### Search over pressure for a set mean nearest-neighbour distance in GaIn3Se3S (P3m1)

Calculations with PET-OMat-S+D3(BJ), run in UPET, are used to find the pressure at which GaIn3Se3S (P3m1) has a mean nearest-neighbour distance of 2.57 Å to within 0.01 Å. Runs can be performed only at 0, 2, 4 and 8 GPa.

The first run, at 4 GPa, gives 2.55 Å. With the result too low and given that pressure usually brings the atoms closer together, the search moves to 2 GPa: 2.57 Å. With 2.57 Å at 2 GPa, the target of 2.57 Å is reached after two runs.